The lattice parameter a of CaZn3O4 (Amm2) is to be brought to 3.3286 Å, within 0.0030 Å, by varying the share of O replaced by N. Each run is an r2SCAN calculation in VASP 6.6.1. Runs are possible only at the following settings: 0, 6.25, 12.5 and 25 %.

A first run at 12.5 % yields 3.3476 Å. Too high. With one run the direction is unknown, so a second run is made at 25 %. It gives 3.3288 Å. The result is close enough to 3.3286 Å, and the search is complete after two runs.